Screening crystals that contain copper for a given minimum optical phonon frequency

Question: which of 9 crystals that contain copper reaches a minimum optical phonon frequency of 38.4 cm⁻¹, within 5.0 cm⁻¹? I compute candidates one by one using optB88-vdW in SIESTA.

The table below lists the volume per atom of every candidate, taken from earlier calculations.

```
candidate            volume per atom (Å³)
Na2CuCl3 (P-3m1)                     20.3
AlCu2Ag (R-3m)                       14.2
LaCu2 (P6/mmm)                       20.8
CuSnO2 (P4mm)                        15.4
MgCuPdSn (F-43m)                     16.9
NaCu2 (cubic Laves)                  15.5
InCuSe2 (P-4m2)                      26.1
LiCuO2 (C2/m)                         9.6
InCuBr4 (C2/m)                       27.8
```

Within crystals that contain copper, earlier results link a larger volume per atom to a lower minimum optical phonon frequency in most cases. I let this steer the search. The search begins with MgCuPdSn, with a minimum optical phonon frequency of 78.5 cm⁻¹. Too high. I pick LaCu2, with a larger volume per atom of 20.8 Å³, and get 116.2 cm⁻¹. The run for LaCu2 goes against the tendency. Other factors besides the volume per atom matter. To bring the result down, we take a crystal with a larger volume per atom, namely InCuBr4 at 27.8 Å³. Its result is 37.2 cm⁻¹. This crystal meets the target, which ends the search after three runs.